For InAlN2 (R3m), we vary the strain along [0001] under uniaxial stress and calculate the effective hole mass with PBE+D3 in CP2K until it meets 0.349 mₑ, within 0.004 mₑ. The search is limited to the settings -1.6, -0.8, 0, +0.8 and +1.6 %.

At 0 %, the first calculation yields 0.315 mₑ.
This is too low, and one run does not show which way to move, so the second run goes to +0.8 %. It gives 0.293 mₑ.
A straight line through the last two runs reaches the target at about -1.24 %. The nearest available setting is -1.6 %, which gives 0.348 mₑ.
With the result inside the tolerance around the target of 0.349 mₑ, the search finishes after three runs.